The share of In replaced by Al at which the mean nearest-neighbour distance of In2AsP (P-4m2) reaches 2.4402 Å, within 0.0100 Å, is sought here by calculations with SevenNet-l3i5 in SevenNet 0.13.0. The settings considered here are restricted to 0, 25, 50, 75 and 100 %.

The first run, at 100 %, yields 2.4090 Å. The first calculation used the setting at one end of the range and gave a value below the target. The search was accordingly restricted to the remaining side, where 75 % yielded 2.4379 Å. This lies within the tolerance, and the search was concluded after two runs.